The aim is a volume per atom of 23.975 Å³ (tolerance 0.040 Å³) for LaGdAg4Sn4 (P4mm), to be reached by adjusting the biaxial strain in the (110) plane. All runs are carried out with VASP 6.6.1 at the PBEsol level. Only the settings -1, 0, +1 and +2 % can be used for runs.

The search is begun at 0 %, where 23.428 Å³ is found.
Because stretching a crystal usually gives it more volume, a value that is too low indicates on which side the search should continue. Accordingly, +2 % is tried next, and 23.963 Å³ is obtained.
The tolerance is met, and no further runs are needed. In all, two runs were made.